I searched for the biaxial strain in the (001) plane at which the density of Hf2TiWO8 (Pm) comes to 8.333 g/cm³, with a tolerance of 0.008 g/cm³, running PET-OMat-S in UPET 0.3.1. Keep in mind that I can only compute at -2.4, -1.6, -0.8 and 0 %.

I started at 0 % and got 8.176 g/cm³. The result so far is too low, and stretching a crystal usually lowers its density. That points to -1.6 %, and the run there gave 8.279 g/cm³.

Linearly, the last two runs point to about -2.44 %. I used -2.4 %, the nearest available setting, which comes out at 8.332 g/cm³. That falls inside the tolerance, and the search took three runs in total.